Target: a lattice parameter c of 14.199 Å for CdPb3Te2Se2 (R-3m), within 0.020 Å. The share of Se replaced by S is varied. Runs use PBEsol in VASP 6.6.1. Runs are available only at 0, 33.3, 50, 83.3 and 100 %.

At 100 %, the first run gives 14.125 Å. The first run used the setting at the end of the range, and its value was too low. Only settings on one side remain. The next run uses 83.3 % and gives 14.165 Å. The last step went the right way, but not far enough. The next run is at 33.3 %, further on. It gives 14.289 Å. The target lies between the results at 33.3 % and 83.3 %. So the next run is at 50 %, between them. It gives 14.249 Å. Neither 50 % nor 83.3 % gives a result within the tolerance, though 14.199 Å lies between the two. The best available is 83.3 %, which gives 14.165 Å. Interpolating linearly gives about 70 % for the target.